Selecting from crystals that contain aluminium by band gap

This search asks which of 8 crystals that contain aluminium has a band gap of 1.523 eV, within 0.100 eV. We calculate the band gap with PBE in Quantum ESPRESSO, one candidate at a time. Before these calculations, we relax all crystal structures with PBEsol.

The table below lists the mean atomic mass of each candidate, which is already known.

```
candidate    structure  mean atomic mass (u)
AlGa2InO6        P-3m1                 37.72
Al3NiRhIr         P3m1                 72.46
Zr4Al3C6      P6_3/mmc                 39.84
GaAlP2           P-4m2                 39.66
Sc2AlGa3PN5         P3                 35.59
AlInC3N6           R3c                 23.81
AlGaInN3          C2/m                 42.26
Al3SbAsP          P3m1                 51.43
```

The search draws on a trend from earlier results: crystals that contain aluminium with a higher mean atomic mass mostly have a smaller band gap.

For AlInC3N6, the first candidate, the calculation yields 2.409 eV. That is too high, so the next candidate has a higher mean atomic mass: Sc2AlGa3PN5, at 35.59 u. It gives 2.377 eV. Since the value is too high, we move to a higher mean atomic mass and calculate Al3SbAsP (51.43 u), which yields 0.538 eV. From a straight line through the last two points, the target lies at a mean atomic mass near 42.95 u. The nearest remaining crystal, AlGaInN3 at 42.26 u, returns 1.452 eV. That matches the target of 1.523 eV within the tolerance, and the search ends after four runs.